Finding a target transverse speed of sound in crystals of space group P-43m

We search 12 crystals of space group P-43m for one with a transverse speed of sound of 2.6 km/s, within 0.1 km/s. Each candidate is calculated separately with PBE in VASP. Here is the mean nearest-neighbour distance of each candidate, taken from earlier calculations.

| candidate | mean nearest-neighbour distance (Å) |
|---|---|
| Ga4Sb3As | 2.60 |
| Sc3GaN4 | 2.06 |
| Sn3As4 | 2.69 |
| Ga4As3P | 2.44 |
| Mg4SnN4 | 2.10 |
| Ge3As4 | 2.51 |
| Li4ZnCd3P4 | 2.58 |
| InB3N4 | 1.72 |
| GaIn3As4 | 2.58 |
| Mg4TiN4 | 2.08 |
| Si3As4 | 2.43 |
| Ga4SbAs3 | 2.53 |

Among crystals of space group P-43m, mean nearest-neighbour distance and transverse speed of sound mostly move in opposite directions: a larger mean nearest-neighbour distance tends to mean a lower transverse speed of sound. This guides our choice.

1. First candidate: Ga4As3P, with 3.0 km/s.
2. Too high. Next is Ga4SbAs3, whose mean nearest-neighbour distance is larger, at 2.53 Å. The result is 2.6 km/s.

The result meets the target of 2.6 km/s, so this is our crystal.